For Zn7Se3S4 (R3m), we seek the biaxial strain in the (0001) plane that brings the density to 4.50 g/cm³, allowing a deviation of 0.02 g/cm³. The values come from MACE calculations with MACE-MPA-0. Calculations are available at -2.4, -1.2, 0, +1.2 and +2.4 % and at no other settings.

We begin at +1.2 %, where the calculation yields 4.42 g/cm³. With the current result too low, the next step follows from the fact that stretching a crystal usually lowers its density. That step is -1.2 %, and its value is 4.58 g/cm³. A straight line through the last two runs reaches the target at about 0.0 %. The nearest available setting is 0 %, which gives 4.50 g/cm³. That is close enough to the target of 4.50 g/cm³, so no further run is needed.